Dependence of the electron affinity of As2Te3 (single layer) on strain along a shortest lattice vector under uniaxial stress

The aim is the strain along a shortest lattice vector under uniaxial stress giving As2Te3 (single layer) an electron affinity of 3.979 eV, within 0.010 eV, found by PBEsol+D3(BJ) calculations in Quantum ESPRESSO. The crystal structures were relaxed beforehand with PBEsol. Values exist only at -1.5, -0.75, 0, +0.75 and +1.5 %, with no intermediate settings.

Run one, at +0.75 %, gives 4.195 eV.
As the value is too high and the trend unknown, a second run at -0.75 % yields 4.055 eV.
By a straight line through the two latest runs, the target lies at about -1.56 %, so -1.5 % is next, giving 3.983 eV.
As this lies within the tolerance, no further runs are needed. The search took three runs.